This entry determines, by calculations with PET-MAD-S 1.6 in UPET 0.3.1, the strain along [0001] under uniaxial stress that brings the mean nearest-neighbour distance of Al3SbAs2 (P3m1) to 2.5022 Å within 0.0010 Å. Calculations are available at the following settings only: -1.5, -0.75, 0, +0.75 and +1.5 %.

At 0 %, the starting point, the result is 2.4953 Å. It is known that stretching a crystal usually moves its atoms apart. With the current value too low, the appropriate next setting is therefore +1.5 %, giving 2.5098 Å. The straight line through the two most recent results meets the target at about +0.71 %. The nearest possible setting is +0.75 %, and it gives 2.5023 Å. This falls within the tolerance of the target, so the search ends.